The search covers 10 crystals of three elements, of which one with a minimum direct gap of 2.39 eV, to within 0.20 eV, is required. Each candidate is calculated individually with vdW-DF3-opt1 in Quantum ESPRESSO 7.5. For each candidate, the mean nearest-neighbour distance has been determined in earlier calculations. These values are collected below.

```
candidate  structure  mean nearest-neighbour distance (Å)
TiAl2Ru        F-43m                                 2.64
ZrZnN2          P3m1                                 2.03
CaMg3Se4          Cm                                 2.59
Cs2PtCl6       Fm-3m                                 2.61
AgGaS2          P3m1                                 2.44
CdSn4S5           I4                                 2.76
SrSnO3          R-3c                                 2.15
AlBN2         Pmc2_1                                 1.66
SrHfO3          R-3c                                 2.16
ZnCd3S4        P-43m                                 2.41
```

Among crystals of three elements, a larger mean nearest-neighbour distance has in earlier results mostly gone together with a smaller minimum direct gap. The search draws on this tendency.

ZrZnN2 is calculated first and gives 2.64 eV. To lower the result, the search moves to a larger mean nearest-neighbour distance, selecting SrHfO3 (2.16 Å). The value obtained is 4.22 eV. With SrHfO3, the result moves away from the target, in contrast to what the rule of thumb suggests. Since the mean nearest-neighbour distance is clearly not decisive by itself, the search is continued. Since the value exceeds the target, the next candidate should have a larger mean nearest-neighbour distance. The choice falls on CaMg3Se4 (2.59 Å), which gives 2.47 eV. The result matches the target of 2.39 eV, so this crystal is the one sought.